### Looking among crystals that contain antimony for one with the wanted band gap

Which of these 13 crystals that contain antimony has a band gap of 0.61 eV, within 0.03 eV? To find out, I calculate the band gap for one candidate at a time with PBE+D3(BJ) in SIESTA. The relaxation of the structures was done separately, with PBEsol, before these calculations.

Here are the candidates with their mean atomic masses, which are known in advance:

```
candidate      structure  mean atomic mass (u)
Al3SbAsP              Cm                    51
Al4Sb2AsP             Pm                    57
AlIn2SbAs2          Imm2                    88
Al4Sb2AsP            R3m                    57
AlIn2Sb3           I-4m2                   104
In3SbAsP              Cm                    95
Ga4Sb2AsP            R3m                    79
B3SbAsP               Cm                    43
In4Sb2AsP            R3m                   101
Al5In2Sb4AsP2         Cm                    71
Ga3InSb4           P-4m2                   101
In6SbAs2P3          P31m                    88
Al8Sb4As3P           R3m                    60
```

The choice was guided by earlier results for crystals that contain antimony, where those with a higher mean atomic mass mostly had a smaller band gap.

The first calculation, for B3SbAsP, gave 0.72 eV. Too high, so the search moved to a higher mean atomic mass. The next candidate, Al3SbAsP with 51 u, gave 0.90 eV. The result for Al3SbAsP did not follow the rule of thumb and moved away from the target. The mean atomic mass is clearly not the only thing that matters, so I kept going. Since the result is above the target, I moved to a higher mean atomic mass and took Al5In2Sb4AsP2 (71 u), which gave 0.63 eV. Since that is close enough to 0.61 eV, this crystal is the one the search was meant to find, and the search ends after three runs.